Which of 11 crystals of space group R3m that contain lead has an elastic constant C11 of 44.97 GPa within 6.00 GPa? To answer this, the elastic constant C11 was calculated candidate by candidate using MACE-MPA-0 in MACE.

For each candidate, the mean nearest-neighbour distance is available from earlier calculations and is given in the following table.

| candidate | mean nearest-neighbour distance (Å) |
|---|---|
| Sn2Pb3Se4S | 3.04 |
| ZnAu2Sn2Pb | 2.82 |
| GeSn2Pb2 | 2.79 |
| SiSn2Pb7 | 2.87 |
| ZrHfPb2O6 | 2.13 |
| ZrTiSnPbO6 | 2.04 |
| Li4Au2SnPb | 2.81 |
| HgPbTeS | 2.83 |
| Li4CdRh2Pb | 2.72 |
| Li4HgRh2Pb | 2.71 |
| Li4ZnRh2Pb | 2.60 |

Among crystals of space group R3m that contain lead, a larger mean nearest-neighbour distance has mostly gone with a lower elastic constant C11 in earlier results, and the selection was made accordingly. The search starts with Li4ZnRh2Pb, which gives 115.06 GPa. Too high. Moving to a larger mean nearest-neighbour distance, the next candidate is SiSn2Pb7 (2.87 Å), which yields 41.31 GPa. This crystal meets the criterion, and the search stops here.